# A prescribed mean nearest-neighbour distance for Cu6SeS5 (Cm) and the biaxial strain in the (010) plane required to reach it

The following question is considered: at which biaxial strain in the (010) plane is a mean nearest-neighbour distance of 2.208 Å obtained for Cu6SeS5 (Cm), within 0.001 Å? It is answered by calculations with r2SCAN in VASP. The settings open to calculation are restricted to -2.4, -1.6, -0.8 and 0 %.

A value of 2.215 Å results from the first run, at 0 %. Because the current result is too high and stretching a crystal usually moves its atoms apart, the search proceeds to -1.6 %. The value found there is 2.208 Å. This value lies within the tolerance of the target, so the search is concluded after two runs.